## Finding a crystal with the wanted formation energy among crystals of space group I-43m

The target was a formation energy of −2.9809 eV/atom, within 0.1000 eV/atom, and the candidates were 10 crystals of space group I-43m. I calculated them one at a time with SevenNet-l3i5 in SevenNet. For each candidate, the mean nearest-neighbour distance from earlier calculations is shown in the table.

| candidate | mean nearest-neighbour distance (Å) |
|---|---|
| Zn11Co2 | 2.5586 |
| K3SbO3 | 2.2938 |
| Li11Co2 | 2.6863 |
| K3SbS4 | 2.6922 |
| Na3SbO3 | 2.1707 |
| Na3SbS4 | 2.5902 |
| Mg11Co2 | 2.7922 |
| Sr4Al6O13 | 1.9209 |
| Ca4Al6O13 | 1.8846 |
| Li3SbO3 | 1.9433 |

For crystals of space group I-43m, a larger mean nearest-neighbour distance had mostly gone with a higher formation energy in earlier results. I chose candidates with that in mind.

First I calculated K3SbO3. Its formation energy was −1.5475 eV/atom.

That was too high, so I took a crystal with a smaller mean nearest-neighbour distance next: Ca4Al6O13, with a mean nearest-neighbour distance of 1.8846 Å. It gave −3.0464 eV/atom.

With this crystal inside the tolerance, the search was complete after two runs.